Calculations with r2SCAN in VASP 6.6.1 are used to find the thickness of a film with (010) faces at which the mean nearest-neighbour distance of CN (Pnnm) is 1.412 Å, within 0.001 Å. Calculations can be carried out only at 7.9, 10.6, 13.2 and 15.8 Å.

At 7.9 Å, the first calculation yields 1.407 Å.
The search began at an extreme of the available settings. The value obtained there was too low, which leaves only settings on one side. Of these, 10.6 Å is taken next and gives 1.412 Å.
The target, 1.412 Å, is thus reached within the tolerance after two runs.